**Searching crystals of space group Pmmn for a target net spin moment per atom**

We calculate the net spin moment per atom of 12 crystals of space group Pmmn with PBE in VASP, one candidate at a time, until one comes within 0.040 μB of 0.289 μB. For reference, the candidates and their mean nearest-neighbour distances from earlier calculations are:

```
candidate  mean nearest-neighbour distance (Å)
FeNi3                                    2.488
FePd3                                    2.726
LiMnO2                                   1.950
CoAg                                     2.649
VPd4Si                                   2.521
MnFeCoNi                                 2.439
ZrVN2                                    2.140
CoSi                                     2.345
Ni3Pd                                    2.508
NiPd                                     2.549
SrCo2AsP                                 2.425
CrNi3                                    2.471
```

Earlier results for crystals of space group Pmmn show that those with a larger mean nearest-neighbour distance mostly have a larger net spin moment per atom. This guides which candidate to try next.

For FeNi3, the first candidate, we get 1.157 μB. That is too high, so we move to a crystal with a smaller mean nearest-neighbour distance: ZrVN2, at 2.140 Å. It gives 0.281 μB. The result lies within the tolerance, which makes this crystal the answer.